## Tuning the density of Cs4Au7Sn2 (R-3m) by share of Cs replaced by Rb

The question addressed here is at which share of Cs replaced by Rb the density of Cs4Au7Sn2 (R-3m) comes to 8.959 g/cm³ within 0.030 g/cm³. Calculations with PBEsol in VASP 6.6.1 provide the answer. Runs can be carried out at 0, 25, 50, 75 and 100 %, and at no other setting.

A first calculation at 100 % yields 8.404 g/cm³.
The value from the first run, made at the end of the available range, is too low. The search accordingly moves to the settings that remain on one side, beginning with 50 %, which gives 8.688 g/cm³.
Following a straight line through the two latest results leads to about 2 %. The nearest setting, 0 %, produces 8.968 g/cm³.
The target of 8.959 g/cm³ is thereby met within the tolerance, and the search ends after three runs.